Choice of biaxial strain in the (110) plane for a set volume per atom of SrF2 (fluorite)

This entry seeks the biaxial strain in the (110) plane at which SrF2 (fluorite) has a volume per atom of 16.47 Å³. A deviation of 0.03 Å³ is accepted. The runs use AM05 in Quantum ESPRESSO 7.5. Runs are available only at the following settings: -1.2, 0, +1.2 and +2.4 %.

At 0 % the result is 16.24 Å³. The result up to now is too low. The relevant fact is that stretching a crystal usually gives it more volume. This points toward +1.2 %. At +1.2 % the value is 16.47 Å³. The result matches the target of 16.47 Å³ within the tolerance. The search stops after two runs.